For MgCd5S6 (Cm), the biaxial strain in the (010) plane is sought at which the band gap equals 1.360 eV, within 0.005 eV. Calculations with WC, carried out in SIESTA, provide the answer. Only the settings -3.6, -2.4, -1.2 and 0 % are accessible to calculation.

A first calculation at 0 % yields 1.460 eV. The first run used a setting at one end of the available range, and its result was too high. Only settings on one side therefore remain, and the next run uses -1.2 %, which gives 1.447 eV. Since the last result approached the target without reaching it, the setting is moved further on, to -2.4 %, yielding 1.414 eV. According to a straight line through the last two points, the target lies at about -4.4 %. Of the available settings, -3.6 % is nearest. It yields 1.363 eV. This result agrees with the target of 1.360 eV within the tolerance, and the search ends after four runs.